The question here is which of 11 crystals of two elements has a bulk modulus of 116 GPa, within 10 GPa. The bulk modulus is calculated with MACE-MPA-0 in MACE, one candidate at a time. The table below lists the volume per atom for each candidate, taken from earlier calculations.

| candidate | structure | volume per atom (Å³) |
|---|---|---|
| Ti2In | P6_3/mmc | 18.515 |
| TiNi2 | cubic Laves | 12.674 |
| Nb3Al | R-3m | 17.612 |
| BN | rock salt | 5.308 |
| CoRu | NiAs type | 12.522 |
| CrC | WC type | 8.176 |
| PtRu5 | P-6m2 | 14.137 |
| RuGe2 | Cmce | 16.659 |
| FeNi7 | Fm-3m | 11.028 |
| SrC2 | C2/c | 19.348 |
| Si11Sn | P3m1 | 21.647 |

In earlier results for crystals of two elements, the ones with a larger volume per atom were mostly the ones whose bulk modulus was lower, and that guided the order of the search.

1. The first calculation, for RuGe2, gave 137 GPa.
2. The value is too high, so the next choice was Nb3Al, whose volume per atom is larger at 17.612 Å³. It came out at 176 GPa.
3. With Nb3Al, the result went the wrong way, which shows that the volume per atom doesn't decide everything. I continued the search. Since the result is above the target, I moved to a larger volume per atom and took SrC2 (19.348 Å³), which gave 54 GPa.
4. From the two latest results, a straight line suggests a volume per atom of roughly 18.466 Å³. Among the remaining candidates, Ti2In is closest with 18.515 Å³. Its result was 116 GPa.

That matches the target of 116 GPa within the tolerance, so this is the crystal I was looking for. It took four runs to find it.